# Reaching a wanted mean nearest-neighbour distance in Ba2YCu3O8 (P4/mmm): a scan of the biaxial strain in the (100) plane

The question here is which biaxial strain in the (100) plane brings the mean nearest-neighbour distance of Ba2YCu3O8 (P4/mmm) to 2.1313 Å within 0.0003 Å. It is answered with PET-OMat-S calculations in UPET. At settings other than -0.75, 0, +0.75 and +1.5 %, no runs could be done.

Starting at 0 % gives a value of 2.1299 Å. Up to this point the value was too low. It is known that stretching a crystal usually moves its atoms apart, so the search moved to +0.75 % and obtained 2.1305 Å. The last two runs give a linear estimate of about +1.75 %. The nearest setting to this is +1.5 %, where the result is 2.1319 Å. The target of 2.1313 Å lies between the results for +0.75 % and +1.5 %, which are neighbours among the available settings. Neither result is within the tolerance, so the search found no matching setting. The nearest is +1.5 % at 2.1319 Å, and linear interpolation puts the target at about +1.18 %.